For Hf3GeO8 (C2/m), we want to find the share of Hf replaced by Si at which the formation energy comes to -2.3787 eV/atom, within 0.0300 eV/atom. We answer this with calculations using PBE in Quantum ESPRESSO. We cannot choose any setting we like here. The only ones we can run are 0, 33.3, 66.7 and 100 %.

As a starting point we choose 33.3 %, and the calculation gives -2.6673 eV/atom. We are too low so far. A single run does not show which way to go, so a second run at 0 % is needed. It gives -2.9403 eV/atom. The last two runs define a straight line, and that line reaches the target near 69 %. The closest setting on offer is 66.7 %. It gives -2.4476 eV/atom. We moved in the right direction, but not far enough. So we go on to 100 % and get -2.3145 eV/atom. The search ends without a matching setting. The target of -2.3787 eV/atom lies between the results for 66.7 % and 100 %, which are neighbouring settings, but neither result is within the tolerance. The closer of the two is 100 %, with -2.3145 eV/atom. A straight line between the two results would reach the target at about 84 %.